We want to find the biaxial strain in the (0001) plane at which Si3N4 (P6_3/m) has a minimum direct gap of 4.22 eV, give or take 0.01 eV. To do so, we run calculations with PBE in CP2K. The calculations can only be carried out at a fixed set of settings, namely -1.5, -0.75, 0, +0.75 and +1.5 %.

At 0 %, the starting point, the result is 4.41 eV. That is too high, and a single run does not show which way to move, so a second run is made at -0.75 %. It gives 4.35 eV. If the result changed in a straight line, the target would lie at about -2.37 %. The run at -1.5 %, the nearest available setting, gives 4.22 eV. This result is within the tolerance, which brings the search to an end.